At which biaxial strain in the (001) plane would the mean nearest-neighbour distance of Al2O3 (Pna2_1) come to 1.7983 Å, within 0.0010 Å? We answered this with r2SCAN+D3(BJ)-ATM runs in the unnamed plane-wave code. Runs were possible only at -2, -1, 0, +1 and +2 %.

A first run at 0 % gave 1.7941 Å.

So far the value had been too low. As stretching a crystal usually moves its atoms apart, the search continued at +2 %, where the result was 1.8072 Å.

Following a straight line through the previous two runs to about +0.6 %, we ran at the nearest setting, +1 %, and obtained 1.8005 Å.

The search ended without a match. 0 % and +1 % were adjacent settings whose results bracketed 1.7983 Å, yet both fell outside the tolerance. +1 % came closest with 1.8005 Å. Linear interpolation put the target at roughly +0.7 %.

The runs are listed below in the order in which they were done.

\begin{tabular}{lr}
\hline
strain (\%) & mean nearest-neighbour distance (Å) \\
\hline
0 & 1.7941 \\
2 & 1.8072 \\
1 & 1.8005 \\
\hline
\end{tabular}